### Finding the biaxial strain in the (0001) plane that gives CaCd2P2 (P-3m1) a chosen density

We want to know at which biaxial strain in the (0001) plane the density of CaCd2P2 (P-3m1) reaches 5.010 g/cm³, within 0.010 g/cm³. We answer this with PBEsol calculations in Quantum ESPRESSO 7.5. Runs are available at -1.2, 0, +1.2 and +2.4 % and at no other settings.

The first run, at +2.4 %, gives 4.854 g/cm³.

The value obtained so far is too low. Since stretching a crystal usually lowers its density, the next run uses 0 %, which gives 5.005 g/cm³.

The result is close enough to the target of 5.010 g/cm³, and no further runs are needed.